A search is made among 15 point defects in crystals that contain silicon for a maximum gap near the Fermi level of 1.46 eV, within 0.20 eV. One candidate at a time is calculated, with r2SCAN in VASP. Values of distance to the site's neighbours from earlier calculations are given for each candidate in the table below.

```
candidate,crystal structure,defect,mean distance to neighbours (Å)
SiGeSnN4,Imma,"Sb-doped, cell of 28 atoms",2.10
Zr3Si3N8,R3,"O-doped, cell of 28 atoms",2.00
SiGeO4,Cmmm,"N-doped, cell of 24 atoms",1.86
SiO2,P4_2/mnm,"Ga-doped, cell of 24 atoms",1.91
SiGe3O8,Cmmm,"As-doped, cell of 24 atoms",2.42
AlAgSiO4,I-4,"Ga-doped, cell of 35 atoms",1.83
SnSiO4,P2_1,"Bi-doped, cell of 24 atoms",2.21
Si3Ge2SnN8,Pm,"In-doped, cell of 28 atoms",2.05
ZnSiAs2,I-42d,"Sb-doped, cell of 32 atoms",2.67
Si5Sn,Imm2,10% Al,2.45
SiGe2SnO8,C2/m,"Al-doped, cell of 48 atoms",1.91
Al2SiO5,Pnnm,"Ga-doped, cell of 32 atoms",2.00
SiS2,–,"11.1% Ga, sheet",2.42
Si3Ge,Pmc2_1,"Sb-doped, cell of 32 atoms",2.58
Si2SnN4,P2_1/m,"B-doped, cell of 28 atoms",1.63
```

Among point defects in crystals that contain silicon, a larger distance to the site's neighbours has mostly gone with a smaller maximum gap near the Fermi level in earlier results. The choice is guided by this. First candidate: Ga-doped SiO2. Result: 6.07 eV. The value lies above the target. A larger distance to the site's neighbours is therefore sought, and Sb-doped ZnSiAs2, at 2.67 Å, gives 0.68 eV. From a straight line through the two latest results, a distance to the site's neighbours of about 2.56 Å is expected to meet the target. Sb-doped Si3Ge, with 2.58 Å, is nearest among the remaining ones. Result: 0.28 eV. For Sb-doped Si3Ge, the result went the wrong way, contrary to expectation from the distance to the site's neighbours. Other factors evidently play a part. The search is continued. To bring the result up, SiS2 with 11.1% Ga is calculated next, with a smaller distance to the site's neighbours of 2.42 Å. It gives 1.59 eV. This crystal meets the target. The search was completed in four runs.